**Screening crystals of space group Pmmm for a chosen density**

Among 9 crystals of space group Pmmm, one with a density of 6.06 g/cm³ is sought. The tolerance is 0.09 g/cm³. Candidates are calculated one after another with PBE+D3(BJ) in CP2K. The table below lists the known mean atomic mass of each candidate.

```
candidate  mean atomic mass (u)
Al3GaCu2                  46.29
Li7InO4                   18.95
AlAgPbAs2                 98.38
AlCuPbAs2                 89.51
CsCdIF2                   82.04
AlAuPbAs2                116.20
LiAlPbAs2                 78.19
ZnAlCuBi2                114.77
CsPbIF2                  101.00
```

Within crystals of space group Pmmm, the density is mostly higher where the mean atomic mass is higher. This rule from earlier results directs the search. Candidate 1 is ZnAlCuBi2, with a density of 8.27 g/cm³. The result is too high. So the search turns to a lower mean atomic mass. The choice is LiAlPbAs2, at 78.19 u. Its result is 5.15 g/cm³. A straight line through the last two results puts the target at a mean atomic mass of about 88.86 u. Among the remaining candidates, AlCuPbAs2 comes nearest, at 89.51 u. It gives 5.78 g/cm³. A linear estimate from the last two results gives a mean atomic mass of about 94.54 u. The closest remaining candidate is AlAgPbAs2, with 98.38 u. Its result is 6.04 g/cm³. This is within the tolerance. This crystal is the one sought.